Which of 8 crystals of space group P3m1 has a band gap of 3.1 eV, within 0.1 eV? Candidates were calculated one at a time using LDA in CP2K. Before these calculations, all structures were relaxed with PBEsol.

Known values of the mean atomic mass for the candidates are tabulated below.

```
candidate,mean atomic mass (u)
Al2InAsP2,50.9
AlGa2In3As3N3,64.8
Al4InBN6,26.5
Mg5PbS6,43.4
MoSiC2,37.0
AlB2N3,15.1
Zn4SiGeO8,35.0
MgSnO2,43.8
```

For crystals of space group P3m1, earlier results indicated that the band gap was mostly smaller where the mean atomic mass was higher. The search made use of this.

The search started with MoSiC2, which gave 0.0 eV.

Too low. The next candidate, Al4InBN6, had a lower mean atomic mass (26.5 u) and gave 1.4 eV.

Since the value fell short of the target, AlB2N3 was chosen for its lower mean atomic mass of 15.1 u. The result was 3.1 eV.

This crystal satisfied the criterion, and the search was closed.